### Solution: choosing the biaxial strain in the (0001) plane that gives W4SeS7 (P3m1) its wanted density

Problem: at which biaxial strain in the (0001) plane does the density of W4SeS7 (P3m1) reach 8.03 g/cm³, within 0.02 g/cm³? Calculations with PBE+D3(BJ) in GPAW answer this. Runs can be done only at 0, +0.8, +1.6 and +2.4 %.

The first run, at 0 %, gives 8.13 g/cm³. Here the value is too high. It is known that stretching a crystal usually lowers its density, so +0.8 % is chosen next. The run gives 8.02 g/cm³. This is within the tolerance, so the search ends here.